## Screening of crystals of space group I4/mmm that contain palladium for degree of spin polarisation near the Fermi level

This memo describes a search among 8 crystals of space group I4/mmm that contain palladium for one with a degree of spin polarisation near the Fermi level of 62.64 %, within 0.90 %. Candidates are calculated one by one with PBEsol in FLEUR. Prior to these calculations, all structures were relaxed with PBE. The mean atomic masses of the candidates are known beforehand and are tabulated below.

```
candidate,mean atomic mass (u)
SmGa2Pd2,100.5
SmZn2Pd2,98.8
Ni5Pd3,76.6
MnPd4,96.1
NdPd2As2,101.4
FeCo2Pd2,77.3
Fe4Pd,66.0
SmAl2Pd2,83.4
```

For crystals of space group I4/mmm that contain palladium, earlier results indicate that the degree of spin polarisation near the Fermi level is mostly higher where the mean atomic mass is higher. This trend is used to select the next candidate.

The first candidate is FeCo2Pd2, whose degree of spin polarisation near the Fermi level comes out as 67.26 %. The result lies above the target, so Ni5Pd3 is taken next because of its lower mean atomic mass of 76.6 u. It gives 79.09 %. Contrary to the rule of thumb, the result for Ni5Pd3 is further from the target than before. This shows that the mean atomic mass is not all that matters, and the search goes on. With the result too high, a candidate with a lower mean atomic mass is selected, namely Fe4Pd at 66.0 u. It yields 63.01 %. The crystal sought has thus been found after three runs.